Among 11 films that contain cadmium, a crystal is sought whose work function is 5.62 eV, to within 0.03 eV. For this purpose the work function is calculated candidate by candidate with PBEsol using GPAW 26.7.0. From earlier calculations, the mean nearest-neighbour distance is known for each of the candidates. The table below gives these values.

| candidate | crystal structure | film | mean nearest-neighbour distance (Å) |
|---|---|---|---|
| CdPb(0001) | – | 12 Å, Cd at the surface | 3.33 |
| Cd2SnTeSe2(11-20) | P3m1 | 6.3 Å | 2.73 |
| Mn2CdSi(110) | P4/mmm | 5.8 Å | 2.51 |
| CrCdTeS(11-20) | P3m1 | 5.7 Å | 2.43 |
| Li4Zn3Cd(111) | – | 14 Å, Cd at the surface | 2.61 |
| CdAu(11-20) | WC type | 9.1 Å | 2.79 |
| CdGeTe2(100) | – | 12 Å, Cd at the surface | 2.87 |
| CdCuS2(11-20) | P3m1 | 5.7 Å | 2.27 |
| Y2CdAuPb2(110) | – | 10 Å, Cd at the surface | 2.91 |
| Ga2Cd(001) | – | 8 Å, Ga at the surface | 2.97 |
| CdCuGe(010) | Ima2 | 6.3 Å | 2.56 |

The selection makes use of the observation, from earlier results for films that contain cadmium, that a larger mean nearest-neighbour distance is mostly accompanied by a smaller work function. The calculation is first performed for Ga2Cd(001), yielding a work function of 4.34 eV. A crystal with a smaller mean nearest-neighbour distance is needed because the last value is too low. The choice falls on CdCuS2(11-20) (mean nearest-neighbour distance 2.27 Å), which gives 5.62 eV. With this, the crystal that was sought has been found.